Finding the strain along a shortest lattice vector under uniaxial stress that gives ZrSe2 (single layer) a target maximum zone-centre phonon frequency without LO shift

At which strain along a shortest lattice vector under uniaxial stress does the maximum zone-centre phonon frequency without LO shift of ZrSe2 (single layer) reach 254.76 cm⁻¹, within 0.50 cm⁻¹? We answer this with a series of PBEsol calculations in Quantum ESPRESSO. Only the settings -2.4, -1.2, 0, +1.2 and +2.4 % were available for the calculations, and any answer must be drawn from them.

We begin at 0 %, which yields 257.12 cm⁻¹.

This is too high, and a single run does not show which way to go, so a second run is made at +1.2 %. It gives 254.43 cm⁻¹.

The value is therefore acceptable, and the search concludes after two runs in total.

Between the calculated points, a value of exactly 254.76 cm⁻¹ would correspond to about +1.05 %.